**Density of CuAg11Sn4 (Amm2) as a function of biaxial strain in the (001) plane**

The aim is to find the biaxial strain in the (001) plane at which the density of CuAg11Sn4 (Amm2) equals 9.867 g/cm³ to within 0.008 g/cm³. Calculations were performed with PBEsol in SIESTA 5.4.2. Calculations are available only at 0, +0.8, +1.6 and +2.4 %.

A first run was made at 0 %. It gives 9.920 g/cm³. Because stretching a crystal usually lowers its density and the present value is too high, setting +1.6 % was taken next. It gave 9.815 g/cm³. A linear estimate based on the last two runs gives about +0.81 %. Of the available settings, +0.8 % is closest. It yields 9.868 g/cm³. The deviation from the target of 9.867 g/cm³ is within the tolerance, and the search ends after three runs.